Crystals that contain nickel screened for a prescribed mean nearest-neighbour distance

From a set of 9 crystals that contain nickel, a crystal with a mean nearest-neighbour distance of 2.003 Å, allowing a deviation of 0.030 Å, is to be found. Each candidate is calculated individually in Quantum ESPRESSO 7.5 at the PBEsol level. The mean atomic mass of each candidate is already known and is listed in the following table.

\begin{tabular}{lrr}
\hline
candidate & structure & mean atomic mass (u) \\
\hline
Fe3NiN & Pm-3m & 48 \\
Co4NiSi10 & I4/m & 38 \\
NbNi2Rh & P4/mmm & 78 \\
NiTe & NiAs type & 93 \\
MgTi2NiO6 & R3 & 27 \\
Y2NiO4 & I4/mmm & 43 \\
CoNiB2 & Amm2 & 35 \\
Ni3Mo2P & P6\_3/mmc & 66 \\
MnNi3Pt4 & P4mm & 126 \\
\hline
\end{tabular}

Candidates are selected using a trend found in earlier results for crystals that contain nickel: those with a higher mean atomic mass mostly have a larger mean nearest-neighbour distance. The first candidate is NbNi2Rh, for which a mean nearest-neighbour distance of 2.602 Å is obtained. A lower mean atomic mass is sought in the next candidate because the last result lies above the target. This leads to MgTi2NiO6, with 27 u, which gives 1.899 Å. Drawing a straight line through the last two points, the target should sit near a mean atomic mass of 35 u. CoNiB2 is nearest among those left, with 35 u, and comes out at 1.930 Å. From the last two results, a linear estimate points to a mean atomic mass of roughly 54 u. Among those left, Fe3NiN is closest with 48 u. It returns 2.009 Å. The target is thereby met within the tolerance, and this crystal is taken as the one looked for.